At which biaxial strain in the (110) plane does the minimum direct gap of ZrTiPb2O6 (P4mm) equal 2.03 eV, within 0.01 eV? The question is answered by PBEsol calculations in VASP. No settings other than -1.2, 0, +1.2 and +2.4 % are accessible to calculation.

At -1.2 %, the first run yields 1.94 eV. The value from the first run was too low, and that run already used an extreme setting. So the search can only go one way. +1.2 % comes next and gives 2.10 eV.

Drawing a straight line through the two latest results gives about +0.1 % for the target. The run is made at 0 %, the nearest available setting, and yields 2.03 eV. This satisfies the tolerance. In total the search comprised three runs.

The runs described above are listed in the following table in the order in which they were carried out.

```
strain (%)  minimum direct gap (eV)
-1.2                           1.94
1.2                            2.10
0                              2.03
```